## Search over biaxial strain in the (010) plane for a chosen strain normal to the plane of W3MoSe8 (Pmm2)

Using GFN1-xTB in tblite, I search for the biaxial strain in the (010) plane that gives W3MoSe8 (Pmm2) a strain normal to the plane of 0.249 %, with a tolerance of 0.050 %. Only the following settings can be used for a run: -2, -1, +1 and +2 %.

My first run is at +1 % and gives -0.294 %. So far the result has been too low. A crystal that is stretched in a plane usually gets thinner across it, which is why I chose -1 % for the next run. The result was 0.259 %. The search is complete after two runs, as the result falls within the tolerance. An interpolation between the runs puts the exact value of 0.249 % at about -0.96 %.